# Band gap of crystals that contain tin: search for a target value

The aim is a crystal among 13 crystals that contain tin whose band gap is 4.0 eV, within 0.2 eV. The band gap is obtained with B3LYP in VASP for one candidate after another. Geometries were taken from a prior relaxation with r2SCAN.

The mean atomic mass is already known for each candidate:

```
candidate	structure	mean atomic mass (u)
SrSnO3	Imma	50.9
SrSnO3	cubic perovskite	50.9
SnSiO4	Cc	35.1
SnPb4Se2S3	I4/mmm	120.2
TiSnBr6	Fm-3m	80.8
GeSnO4	P2/c	42.6
Si2SnO6	C2/c	30.1
Si2Sn3	Cm	82.5
TiSnO4	P312	38.4
Cu2ZnSnSe4	I-4	78.4
TiSnF6	Fm-3m	35.1
LaTiAlSnO6	F-43m	42.8
Ba2TiSnO6	P4/mmm	53.7
```

The choice among crystals that contain tin is guided by earlier results. Within crystals that contain tin, a higher mean atomic mass mostly comes with a smaller band gap. First, LaTiAlSnO6 is calculated: 3.5 eV. The target lies above this value, so SnSiO4, at a lower mean atomic mass of 35.1 u, is calculated next: 5.1 eV. By a straight line through the two latest results, the target lies near a mean atomic mass of 40.4 u. The nearest remaining candidate is TiSnO4, with 38.4 u, which gives 5.3 eV. Against expectation, TiSnO4 gives a value further from the target. The mean atomic mass is not the whole story, and further candidates follow. With the value too high, the next candidate is GeSnO4, with a higher mean atomic mass (42.6 u). It yields 3.8 eV. This is the crystal that was looked for, and the search ends.